Which of 14 crystals of four elements has a density of 7.882 g/cm³, within 0.200 g/cm³? The density is calculated with MACE-MPA-0 in MACE 0.3.16, one candidate at a time.

Candidates listed with their known mean atomic mass:

| candidate | mean atomic mass (u) |
|---|---|
| Zr2HfTaO8 (I-42m) | 55.8 |
| NbVCN (R3m) | 42.5 |
| MnCu2GeS4 (Pmn2_1) | 47.9 |
| NiRu2Si2Ge (P4/mmm) | 64.9 |
| Ba4SrZr5O15 (Cmmm) | 53.3 |
| ZrHgB2O6 (R-3) | 40.9 |
| CaZrRu2O6 (R32) | 42.9 |
| LuYSc2O6 (P4/mmm) | 45.0 |
| La2AlAgAu4 (R-3m) | 150.1 |
| SrNb2PbO6 (I-42m) | 57.7 |
| ZrHfTiO6 (Imm2) | 46.0 |
| ZrHf4Ti3O4 (Cm) | 84.4 |
| Ta3Nb3P4C2 (P-3m1) | 80.8 |
| GaB2As2P (P3m1) | 45.4 |

Within crystals of four elements, earlier data link a higher mean atomic mass with a higher density in most cases. This guides the choice, and the rule is not applied beyond crystals of four elements.

The first candidate is GaB2As2P, with a density of 4.744 g/cm³.

The result falls short of the target. Next is ZrHf4Ti3O4, whose mean atomic mass is higher at 84.4 u, and it gives 9.765 g/cm³.

By linear estimate from the last two results, the target lies near a mean atomic mass of 69.8 u. The closest remaining candidate, NiRu2Si2Ge at 64.9 u, gives 8.610 g/cm³.

Drawing a straight line through the last two results gives a mean atomic mass near 52.6 u. Ba4SrZr5O15, with 53.3 u, is the closest left and gives 5.790 g/cm³.

The last two results, joined by a straight line, point to a mean atomic mass of about 61.9 u. Of the remaining crystals, SrNb2PbO6 (57.7 u) is nearest, with 6.981 g/cm³.

The search did not find the wanted crystal. Its mean atomic mass should fall between 57.7 u and 64.9 u, going by the rule followed and the results from five runs. No candidate left untried lies in that interval. The closest result was for NiRu2Si2Ge, with 8.610 g/cm³.